**A target mean nearest-neighbour distance for Zn2TeSe (P3m1): search over the share of Se replaced by S**

The mean nearest-neighbour distance of Zn2TeSe (P3m1) is to be brought to 2.40 Å, within 0.01 Å. The required share of Se replaced by S is found by runs with PBEsol, done in the unnamed code. Runs are possible only at 0, 33.3, 66.7 and 100 %.

The search is started at 66.7 %. The result is 2.42 Å. This result is too high. To find the direction, a second run is needed. At 0 %, it gives 2.49 Å. From a linear estimate, the target is expected near 86 %. So 100 % is used, as the closest setting. The result is 2.40 Å. This is within the tolerance, and the search ends.